Target: lattice parameter a of ZnS (zinc blende) equal to 5.334 Å within 0.002 Å, varying share of Zn replaced by Co. Method PBEsol, code GPAW 26.7.0. Only 0, 6.25, 12.5 and 25 % can be run, and nothing in between.

First run, at 0 %: 5.359 Å.

Too high at the extreme setting means the remaining settings are all on one side. The next run uses 12.5 % and returns 5.335 Å. That meets the target: 12.5 % gives 5.335 Å, after two runs.